Which of the crystals of space group P6_3/mmc has the wanted volume per atom?

This example searches 9 crystals of space group P6_3/mmc for a volume per atom of 10.2 Å³, within 0.8 Å³. Using VASP 6.6.1 with PBEsol, we calculate the candidates one by one. The following table lists the candidates together with their mean atomic mass, which is already known.

```
candidate,mean atomic mass (u)
V3Pb,90
PbTiO3,61
V2PC,36
GaInTe3,113
TlCuI3,130
SrSnSe3,89
TaRuN2,78
NbMn2,68
SrAgAs,90
```

In earlier results for crystals of space group P6_3/mmc, the mean atomic mass and the volume per atom have mostly risen together, so that a higher mean atomic mass usually means a larger volume per atom. We follow this pattern when choosing the next candidate.

For the first candidate, V3Pb, the volume per atom is 15.7 Å³.

This is too high, so a crystal with a lower mean atomic mass comes next: NbMn2, with 68 u. It gives 12.7 Å³.

Joining the last two results with a straight line points to a mean atomic mass near 50 u. The closest remaining candidate is PbTiO3, at 61 u, which yields 12.5 Å³.

Too high. V2PC, with a lower mean atomic mass of 36 u, comes next. It yields 10.8 Å³.

This matches the target within the tolerance, so this crystal is the one we were looking for.